## Finding a match in substitution energy among germanium-doped crystals

I wanted one of 9 germanium-doped crystals with a substitution energy of 0.471 eV, within 0.080 eV. The candidates were calculated one by one with MACE-MPA-0+D3(BJ) in MACE. The table below lists the distance to the site's neighbours of each candidate, as known from earlier calculations.

<table>
<tr><th>candidate</th><th>crystal structure</th><th>defect</th><th>mean distance to neighbours (Å)</th></tr>
<tr><td>GaInSeS</td><td>P3m1</td><td>Ge-doped, cell of 32 atoms</td><td>2.4204</td></tr>
<tr><td>Sb2Te2S</td><td>P1</td><td>Ge-doped, cell of 30 atoms</td><td>2.4811</td></tr>
<tr><td>Mg2SiSnN4</td><td>C2</td><td>Ge-doped, cell of 32 atoms</td><td>1.8820</td></tr>
<tr><td>CuSbS2</td><td>Pnma</td><td>Ge-doped, cell of 32 atoms</td><td>2.4920</td></tr>
<tr><td>Sb2TeSeS</td><td>P2/m</td><td>Ge-doped, cell of 40 atoms</td><td>2.8511</td></tr>
<tr><td>HgSe</td><td>P3_221</td><td>Ge-doped, cell of 24 atoms</td><td>2.5770</td></tr>
<tr><td>Mg4Si3SnN8</td><td>C2</td><td>Ge-doped, cell of 32 atoms</td><td>1.8942</td></tr>
<tr><td>Al2AsP</td><td>R3m</td><td>Ge-doped, cell of 28 atoms</td><td>2.4476</td></tr>
<tr><td>AlGaBiSb</td><td>R3m</td><td>Ge-doped, cell of 28 atoms</td><td>2.4838</td></tr>
</table>

For germanium-doped crystals, earlier results suggest that those with a larger distance to the site's neighbours mostly have a lower substitution energy. That helps narrow down which candidate to try.

I started with Ge-doped CuSbS2, which gives 1.595 eV.

That's too high, so next is a crystal with a larger distance to the site's neighbours: Ge-doped Sb2TeSeS, at 2.8511 Å. It gives 0.064 eV.

That's too low, so next is a crystal with a smaller distance to the site's neighbours: Ge-doped HgSe, at 2.5770 Å. It gives 1.384 eV.

After three runs, I have to report that the search came up empty. The results and the search rule both point to a distance to the site's neighbours somewhere between 2.5770 Å and 2.8511 Å, and there's no untried candidate in that interval. Ge-doped Sb2TeSeS's value of 0.064 eV was the nearest we got.